**Target lattice parameter a of Sb2Te3 (R-3m): search over the pressure**

This search seeks the pressure for which the lattice parameter a of Sb2Te3 (R-3m) equals 4.2321 Å within 0.0050 Å. All runs are PBE+D3(BJ) calculations in VASP. Only the settings 0, 1, 2 and 4 GPa are available for calculation.

At 0 GPa, the first run yields 4.2742 Å. The last result was too high. The relevant physical fact is that pressure usually shortens the lattice parameters. Accordingly, 2 GPa was chosen next. This run gave 4.2203 Å. The target is bracketed by the runs at 0 GPa and 2 GPa. The run at 1 GPa yields 4.2469 Å. No available setting meets the target of 4.2321 Å within the tolerance. The target falls between the results for 1 GPa and 2 GPa, which are adjacent settings. Of these two, 2 GPa comes closest, with 4.2203 Å. Linear interpolation places the target at about 1.6 GPa.

The runs described above are summarized below in the order in which they were performed.

```
pressure (GPa)   a (Å)
0               4.2742
2               4.2203
1               4.2469
```